### Selection of a crystal of prescribed effective hole mass from crystals that contain silicon

Objective: one of 16 crystals that contain silicon with an effective hole mass of 2.197 mₑ, to within 0.090 mₑ. Method: PBE in VASP 6.6.1, one candidate per run.

The band gap of the candidates, known from previous calculations, is listed below.

```
candidate      structure  band gap (eV)
NaAlSi2N4            I-4          3.006
ZrSi2SnO8          I-4m2          2.571
HgSiO3              C2/m          0.404
Na2AlInSi4O12         C2          4.209
TiSi2SnO8           Pmmn          1.763
Si2SnC3               Cm          0.926
Mg2Zn2SiGeO8        Imm2          2.305
Si10Ge5Sn             P1          0.452
SiGe2SnS8             C2          1.624
YTaSi2O8             I-4          3.362
La3AgSiS7           P6_3          1.970
ZrSiPb2O6           Amm2          2.386
MgHfSi2O7             C2          4.838
ZnSiN2            Pna2_1          3.202
Zr6SiGeO16            C2          4.003
NaLiSi4N6             Cm          4.461
```

The selection is guided by earlier results for crystals that contain silicon: in these, band gap and effective hole mass mostly increase together.

The search starts with ZnSiN2: 1.176 mₑ.

The last value lies below the target. Moving to a larger band gap, MgHfSi2O7 (4.838 eV) is calculated, and 2.598 mₑ is obtained.

Assuming a straight line through the last two results, the target lies at a band gap of about 4.377 eV. NaLiSi4N6 (4.461 eV) is closest and yields 2.420 mₑ.

Linear estimate: band gap of about 3.989 eV. Among the remaining candidates, Zr6SiGeO16 (4.003 eV) is nearest and yields 2.142 mₑ.

This crystal meets the criterion. The search ends after four runs.